Identifying a crystal with a required formation energy among crystals that contain titanium

The aim of this search is to identify, among 10 crystals that contain titanium, one whose formation energy equals -0.7708 eV/atom to within 0.0900 eV/atom. Each candidate was calculated individually with VASP at the PBEsol level.

The table below gives the mean nearest-neighbour distance of each candidate, taken from earlier calculations.

| candidate | structure | mean nearest-neighbour distance (Å) |
|---|---|---|
| Li2TiPbSe4 | Pmm2 | 2.6304 |
| ZrTiO4 | I4_1/amd | 1.8501 |
| TiTaC | Imma | 2.1148 |
| YSc2TiO6 | P4/mmm | 2.1377 |
| TiNbAl3Co3 | P-4m2 | 2.6061 |
| TiTa3C4 | C2/m | 2.1883 |
| TiV3O8 | P2/m | 1.9027 |
| Ti2TaVMo2 | Pmma | 2.6799 |
| Ti2MnCuO6 | R3 | 1.9100 |
| TiNbRe2 | C2/m | 2.6838 |

Among crystals that contain titanium, a larger mean nearest-neighbour distance has in earlier results mostly gone with a higher formation energy. The selection of candidates was guided accordingly. The first candidate is Ti2TaVMo2, for which the formation energy comes out at 0.0937 eV/atom. The value lies above the target. The next candidate, TiNbAl3Co3, has a smaller mean nearest-neighbour distance of 2.6061 Å and yields -0.2766 eV/atom. Being above the target, this result points to a smaller mean nearest-neighbour distance. TiTa3C4, with 2.1883 Å, was therefore calculated next and gives -0.7748 eV/atom. The search thus ends with this crystal, whose value agrees with the target of -0.7708 eV/atom within the tolerance.